## Films that contain tin screened for work function

Which of 11 films that contain tin has a work function of 4.66 eV, within 0.02 eV? The work function is calculated with PBEsol in the unnamed code, one candidate at a time.

The table below lists the mean nearest-neighbour distance of every candidate, taken from earlier calculations.

| candidate | crystal structure | film | mean nearest-neighbour distance (Å) |
|---|---|---|---|
| AuSnSb(001) | P2_13 | 13.3 Å | 2.6879 |
| Hf5In4Sn6(0001) | – | 13 Å, In at the surface | 2.9411 |
| Sn4Pb(100) | I-4m2 | 7.0 Å | 2.9476 |
| CuAu5Sn6(10-10) | P-3m1 | 3.7 Å | 2.6861 |
| Sn3Te2S(10-10) | P-3m1 | 11.2 Å | 2.8852 |
| Ni3Sn2Bi2(110) | C2/m | 11.6 Å | 2.5594 |
| NbSn2(010) | Fddd | 7.4 Å | 2.8106 |
| Pd3Sn(311) | Cu3Au type | 7.2 Å | 2.6620 |
| Fe3Sn(0001) | P6_3/mmc | 6.4 Å | 2.4867 |
| Si4Ge6SnPb(010) | Cm | 6.1 Å | 2.4671 |
| InCu6Sn(001) | – | 10 Å, In at the surface | 2.5664 |

Among films that contain tin, a larger mean nearest-neighbour distance has mostly gone with a smaller work function in earlier results, and the search uses this as a guide.

For Sn4Pb(100), the first candidate, the work function comes out at 4.10 eV. Below target, so the search moves to InCu6Sn(001), with a smaller mean nearest-neighbour distance (2.5664 Å), and obtains 4.40 eV. To bring the value up, Si4Ge6SnPb(010) is chosen for its smaller mean nearest-neighbour distance of 2.4671 Å. It yields 4.77 eV. Linear estimate from the last two results: a mean nearest-neighbour distance of about 2.4966 Å. Nearest remaining candidate: Fe3Sn(0001) (2.4867 Å). Result: 4.67 eV. This crystal meets the target of 4.66 eV, and the search stops here.